Volume per atom across crystals of space group P2_1/c: a screening study

Among 11 crystals of space group P2_1/c, the search is for one with a volume per atom of 12.630 Å³ within 0.300 Å³, using PBE calculations in Quantum ESPRESSO, one candidate at a time.

Each candidate's mean atomic mass, known beforehand, appears in the table below.

| candidate | mean atomic mass (u) |
|---|---|
| Y2ZrHgO6 | 57 |
| TiSnO4 | 38 |
| TaRuS4 | 68 |
| TaRuSe4 | 100 |
| TiVO4 | 27 |
| TaRuO4 | 58 |
| Y2ZrCdO6 | 48 |
| HfTiO4 | 48 |
| Y2ZrZnO6 | 43 |
| SiGeO4 | 27 |
| TiNbO4 | 34 |

Earlier results for crystals of space group P2_1/c show that those with a higher mean atomic mass mostly have a larger volume per atom, and this guides the choice.

For TiNbO4, the first candidate, the volume per atom comes out as 11.407 Å³. This is too low, so a crystal with a higher mean atomic mass is next: Y2ZrZnO6, with 43 u. It gives 12.613 Å³. This meets the target: Y2ZrZnO6 gives 12.613 Å³, after two runs in all.